**The formation energy of crystals that contain aluminium and the search for a target value**

Among 11 crystals that contain aluminium, one with a formation energy of −2.762 eV/atom, within 0.070 eV/atom, is sought. Candidates are calculated one at a time with PBEsol in VASP 6.6.1.

The following values of volume per atom for the candidates come from earlier calculations.

```
candidate    structure  volume per atom (Å³)
Al3CoNiIr         P3m1                 12.27
Al2GaBAs4         P3m1                 20.53
Al2SbAsP2         P3m1                 23.99
Al4NiCu3          Pmmm                 12.56
AlB5As2N4           Cm                 12.08
ScAl2GaN4         P3m1                 11.60
CaAlPbBiO6       F-43m                 12.41
SrNbAl2O6          R32                 10.16
Al2GaIn3As6      P-4m2                 25.38
Al7Rh             Pmmm                 15.22
Al2CuRu3         P-3m1                 12.95
```

Among crystals that contain aluminium, a larger volume per atom mostly goes with a higher formation energy, according to earlier results. The choice of candidate follows this.

The first calculation, for Al3CoNiIr, gives −0.717 eV/atom. Since the value is too high, SrNbAl2O6 follows, with its smaller volume per atom of 10.16 Å³. The result is −2.750 eV/atom. That meets the target: SrNbAl2O6, with −2.750 eV/atom, found in two runs.